## Finding the biaxial strain in the (0001) plane that gives Ga2O3 (R-3c) a chosen mean nearest-neighbour distance

This record follows a search for the biaxial strain in the (0001) plane that brings the mean nearest-neighbour distance of Ga2O3 (R-3c) to 1.9238 Å, within 0.0010 Å. All runs used PET-OMAD-S in UPET 0.3.1. Calculations are available only at the following settings: -1, -0.5, 0, +0.5 and +1 %.

We start at 0 %, which gives 1.9316 Å.

Given that the value is too high and that stretching a crystal usually moves its atoms apart, the appropriate next setting is -1 %. It yields 1.9219 Å.

The target is now bracketed by -1 % and 0 %. We continue at -0.5 %, between these two, which gives 1.9267 Å.

Neither -1 % nor -0.5 %, which are adjacent settings, gives a result within the tolerance, although 1.9238 Å falls between their results. Of the two, -1 % is closer, with 1.9219 Å. A linear estimate places the crossing at about -0.80 %.